Which of these 10 crystals that contain carbon has a Young's modulus of 214 GPa, within 10 GPa? The Young's modulus is calculated with PET-OMat-S in UPET 0.3.1, one candidate at a time.

Earlier calculations already give the formation energy for every candidate, as listed here.

```
candidate  structure  formation energy (eV/atom)
Si4PbC5           Cm                       0.160
Ta3NbC4         C2/m                      −0.614
TiNbMoC2         R3m                      −0.529
VMoC2           P3m1                      −0.189
Ta4PC3         Pm-3m                      −0.303
Si11GeC2         R3m                       0.247
VMoSi2C4        P3m1                       0.071
HfTaC2        P4/mmm                      −0.852
WGeC2           P3m1                       0.608
TiSi4C5          R3m                      −0.185
```

The choice here is guided by earlier results for crystals that contain carbon, where a higher formation energy has mostly come with a lower Young's modulus. The search starts with Si11GeC2, which gives 144 GPa. Too low. Moving to a lower formation energy, the next choice is VMoSi2C4 (0.071 eV/atom), which yields 220 GPa. That matches 214 GPa within the tolerance, so this crystal is the one sought, found after two runs.